# Search among films with (0001) faces for a crystal with the wanted work function

Among 14 films with (0001) faces, we look for one whose work function equals 5.4 eV, within 0.1 eV, calculating one candidate after another with PBE in VASP.

For each candidate, earlier calculations supply the mean nearest-neighbour distance, shown in the table that follows.

```
candidate	crystal structure	film	mean nearest-neighbour distance (Å)
Ge4Br(0001)	–	13 Å, H-capped, Br at the surface	2.428
Co2Ag(0001)	–	7 Å, Co at the surface	2.721
TiPd3(0001)	P6_3/mmc	11.3 Å	2.647
NiRhIr(0001)	–	13 Å, Rh at the surface	2.572
Fe3Re(0001)	P6_3/mmc	8.1 Å	2.464
TiTa(0001)	–	9 Å, Ta at the surface	2.875
Ti2Nb(0001)	–	14 Å, Nb at the surface	2.882
VAlBi(0001)	P3_112	7.2 Å	2.724
NbCo3(0001)	P6_3/mmc	4.1 Å	2.439
LuY(0001)	–	11 Å, Y at the surface	3.428
Ti3Sn(0001)	P6_3/mmc	9.5 Å	2.810
LaY2(0001)	–	9 Å, Y at the surface	3.547
Y2Al9In(0001)	–	8 Å, Y at the surface	2.879
Mg3Au(0001)	P6_3/mmc	12.9 Å	2.770
```

The choice follows a trend in earlier results for films with (0001) faces: where the mean nearest-neighbour distance is larger, the work function is mostly smaller.

The first candidate is LuY(0001), with a work function of 3.3 eV. This is too low, so the next candidate has a smaller mean nearest-neighbour distance: NiRhIr(0001), at 2.572 Å. It gives 5.2 eV. We next calculate Fe3Re(0001), whose mean nearest-neighbour distance of 2.464 Å lies nearest to the estimate of about 2.482 Å from a straight line through the last two results. It gives 5.2 eV. The result lies below the target. We move to a smaller mean nearest-neighbour distance and take Ge4Br(0001) (2.428 Å), which yields 5.4 eV. That identifies the crystal in question, which ends the search after four runs.